### Finding the share of Ge replaced by Sn that gives Ge3N4 (P6_3/m) a chosen band gap

This section determines the share of Ge replaced by Sn that brings the band gap of Ge3N4 (P6_3/m) to 2.6 eV within 0.1 eV. The calculations use HSE06+D3(BJ)-ATM in the unnamed code. The geometries rest on r2SCAN, with which we relax each crystal before the calculations reported here. Our calculations admit no settings other than 0, 33.3, 66.7, 83.3 and 100 %.

The first run, at 83.3 %, gives 1.6 eV. We are below the target but cannot yet tell which way to move, so we calculate at 100 % as well. This gives 1.4 eV. The last step goes the wrong way, so we turn to 66.7 %, on the other side. It gives 1.9 eV. A linear estimate from the last two runs places the target near 20 %. We run at 33.3 %, the closest available setting, and obtain 2.6 eV. With this value inside the tolerance, the search stops. It takes four runs in all.